The question addressed here is what biaxial strain in the (001) plane gives Mg7SiN6 (Ibam) a density of 2.87 g/cm³, to within 0.01 g/cm³. Each step is a calculation with PBE, carried out in VASP 6.6.1. The available settings are limited to -1.6, -0.8, 0, +0.8 and +1.6 %.

At 0 %, the starting point, the result is 2.89 g/cm³. It is known that stretching a crystal usually lowers its density. As the value at this point was too high, +1.6 % was chosen next and returned 2.84 g/cm³.

Drawing a straight line through the last two results puts the target near +0.64 %. At +0.8 %, the nearest setting available, the value is 2.87 g/cm³. This meets the target within the tolerance, and the search finished after three runs.

The following table sets out each of these runs in turn, from first to last.

| strain (%) | density (g/cm³) |
|---|---|
| 0 | 2.89 |
| 1.6 | 2.84 |
| 0.8 | 2.87 |